We seek the strain along [111] under uniaxial stress at which MgAl2O4 (spinel) attains a volume per atom of 9.334 Å³, within 0.008 Å³, using rigid-ion Morse calculations in LAMMPS. Calculations are, however, available only at -1.2, 0, +1.2 and +2.4 %, so the answer must be drawn from these settings alone.

The first run, at +2.4 %, gives 9.503 Å³. +1.2 % is the setting taken next. The reasoning is straightforward: the value is at present too high, and stretching a crystal usually gives it more volume. At +1.2 % the calculation gives 9.447 Å³.

A linear estimate from the last two points places the target near -1.2 %, so the next run is at -1.2 %, the closest setting available. It gives 9.338 Å³. This falls within the tolerance, and the search concludes after three runs.